Which biaxial strain in the (110) plane gives ZrHfPb2O6 (I4mm) a strain normal to the plane of -1.3 %? A deviation of up to 0.1 % is accepted. The strain normal to the plane is calculated with r2SCAN in VASP. The choice of setting is limited to -2, -1, +1 and +2 %.

Start at -2 %. This gives 1.3 %.

Current value: too high. Because a crystal that is stretched in a plane usually gets thinner across it, we move to +1 %. Result: -0.7 %.

A linear estimate from the last two points gives about +1.9 %. We run the closest available setting, +2 %, and get -1.3 %.

Close enough to the target of -1.3 %. The search ends after three runs.